A crystal with a set electron affinity among films with (010) faces

Which of 11 films with (010) faces has an electron affinity of 2.797 eV, within 0.060 eV? The electron affinity is calculated with PBEsol in Quantum ESPRESSO, one candidate at a time. The table lists the band gap for each candidate, taken from earlier calculations.

```
candidate          crystal structure                   film  band gap (eV)
SiGeN2O(010)                      Cc                 11.3 Å          2.469
Mg3ZnO4(010)                    C2/m                  4.5 Å          0.699
Ca2Ge2Te3Se3(010)                 Cm                  7.2 Å          0.520
SiSnSO3(010)                       –  9 Å, S at the surface          1.175
TaVO5(010)                    P2_1/m                  5.6 Å          2.085
MgCd2C3N6(010)                  C2/m                  5.2 Å          2.275
CaH2(010)                       Pnma                  7.1 Å          2.957
Ba2LaSbO6(010)                  C2/m                  9.1 Å          2.061
Ba2LaNbO6(010)                  C2/m                  9.1 Å          2.141
CsInTe3(010)                  P2_1/c                 13.3 Å          1.162
AlGaPN(010)                       Cm                  3.5 Å          2.641
```

Within films with (010) faces, earlier results indicate that the electron affinity is mostly smaller where the band gap is larger. This guides which candidate comes next. First calculated is Ba2LaNbO6(010): 2.900 eV. Above the target. Next is MgCd2C3N6(010), whose band gap is larger at 2.275 eV, giving 2.812 eV. The search ends here. This crystal meets the target of 2.797 eV.